The target is a pressure of -2.81 GPa for ZnCu2GeS4 (I-4), with a tolerance of 0.30 GPa. Runs with PBEsol in the unnamed plane-wave code are made at different values of the biaxial strain in the plane normal to [001] until it is met. Calculations are available only at -3.99, -3.05, -3.04, -2.12, +0.39 and +4.74 %.

The initial run is made at -3.05 % and gives 2.23 GPa. So far the value is too high. The relevant fact is that stretching a crystal lowers the pressure in it. Accordingly, -2.12 % is tried next. Its result is 1.51 GPa. Drawing a straight line through the two latest points places the target near +3.460 %. The run is made at +4.74 %, the nearest available setting, and gives -2.73 GPa. This result is within the tolerance. No further run is needed.